Adjustment of pressure to set the mean nearest-neighbour distance of YAgSeO (R3m)

This section determines, by PBEsol calculations in VASP, the pressure that brings the mean nearest-neighbour distance of YAgSeO (R3m) to 2.386 Å within 0.003 Å. The set of permitted settings is restricted to 0, 4, 8, 12 and 16 GPa.

The first run, at 0 GPa, gives 2.440 Å.

The current result is too high, and pressure usually brings the atoms closer together. The search therefore moves to 8 GPa. Result: 2.403 Å.

A straight line through the two most recent runs puts the target at roughly 11.7 GPa. The next run uses 12 GPa, the closest possible setting, and yields 2.387 Å.

The deviation from 2.386 Å is within the tolerance. The search is complete after three runs.

The following table lists each run described above, in the order performed.

| pressure (GPa) | mean nearest-neighbour distance (Å) |
|---|---|
| 0 | 2.440 |
| 8 | 2.403 |
| 12 | 2.387 |